This memo tracks a search: for V3Co (Pm-3n), what biaxial strain in the (110) plane brings the density to 7.116 g/cm³ within 0.020 g/cm³? Each run uses r2SCAN in the unnamed plane-wave code. The settings available for runs are -2, -1, 0, +1 and +2 %, and only those.

The first run, at +1 %, gives 7.068 g/cm³. So far the result is too low. We know that stretching a crystal usually lowers its density, so that points to 0 % as the next setting. It gives 7.153 g/cm³. Neither 0 % nor +1 % gets within the tolerance, although the target of 7.116 g/cm³ lies between their results. The closer of the two is 0 % (7.153 g/cm³). Drawing a straight line between them, the target would be reached at roughly +0.4 %.